**Search for a maximum zone-centre phonon frequency without LO shift target among crystals that contain hafnium**

Problem: which of 11 crystals that contain hafnium has a maximum zone-centre phonon frequency without LO shift of 364 cm⁻¹ within 20 cm⁻¹? The maximum zone-centre phonon frequency without LO shift is calculated one candidate at a time with MACE-MPA-0 in MACE 0.3.16.

The mean nearest-neighbour distance of each candidate is known from earlier calculations and is listed below.

| candidate | structure | mean nearest-neighbour distance (Å) |
|---|---|---|
| ZrHfN | Pmn2_1 | 2.25 |
| HfTi2NbO8 | Pm | 1.98 |
| Hf2TaNiSi4 | Pm | 2.47 |
| LiHf2BiO6 | Fm-3m | 2.22 |
| Ca3ZrHfO7 | I4mm | 2.15 |
| Zr3HfTi4Si8 | Pmm2 | 2.65 |
| HfTa2ZnO8 | P2 | 1.96 |
| Zr2HfS6 | Immm | 2.69 |
| HfTiPb2O6 | R3m | 2.07 |
| Hf2Ga3Au3 | Amm2 | 2.81 |
| Hf2TiVO8 | P2 | 1.96 |

The choice is guided by earlier results for crystals that contain hafnium, in which a larger mean nearest-neighbour distance was mostly accompanied by a lower maximum zone-centre phonon frequency without LO shift. The first candidate is Zr2HfS6, with a maximum zone-centre phonon frequency without LO shift of 265 cm⁻¹. The result falls short of the target. The next candidate has a smaller mean nearest-neighbour distance: Zr3HfTi4Si8 (2.65 Å), giving 373 cm⁻¹. With this result the crystal matches the target of 364 cm⁻¹ within the tolerance, and the search stops.